At what share of Cd replaced by Mg does the band gap of CdS (wurtzite) reach 2.9 eV, within 0.1 eV? Calculations with PBEsol in VASP answer this. For this search, the available settings are 0, 16.7, 66.7, 83.3 and 100 %. Values in between cannot be calculated.

Run one is at 0 %. It yields 1.1 eV.

At the end of the range, the first run gave a value that is too low. That leaves settings on one side only. Next is 16.7 %, which gives 1.4 eV.

That step went the right way, but not far enough. So 66.7 %, further on, comes next. It gives 2.6 eV.

Draw a straight line through the last two results. It hits the target at about 79 %. We run the nearest setting, 83.3 %, and get 2.9 eV.

The result matches 2.9 eV within the tolerance. We stop here.